### Which share of Sb replaced by P gives InAlSb2 (R3m) the wanted density

I looked for the share of Sb replaced by P at which the density of InAlSb2 (R3m) comes to 4.5 g/cm³, within 0.1 g/cm³, using PET-OMat-S+D3(BJ) in UPET 0.3.1. Runs are possible only at 0, 16.7, 50, 83.3 and 100 %.

The first setting is 83.3 %. The result is 4.0 g/cm³. This is below the target, and the direction is not yet known. A second run at 16.7 % gives 4.9 g/cm³.

A straight line through the last two runs reaches the target at about 46 %. The nearest available setting is 50 %, which gives 4.5 g/cm³. That is within the tolerance of the target, so the search ends here.